Using VASP with PBEsol+D3(BJ), we searched for the volume per atom that brought the pressure of Cu (fcc) to −7.2 GPa, within a tolerance of 0.9 GPa. Only the settings 10.808, 10.812, 11.338, 11.574 and 12.283 Å³ were available for the calculations.

A first calculation was performed at 12.283 Å³ and yielded −17.2 GPa. It is known that a smaller volume means a higher pressure. As the current value was too low, 11.574 Å³ was tried next and yielded −10.4 GPa.

A linear estimate based on the last two runs gave about 11.240 Å³, and the next calculation was made at the nearest setting, 11.338 Å³. It gave −7.5 GPa. This met the target of −7.2 GPa within the tolerance, completing the search after three runs.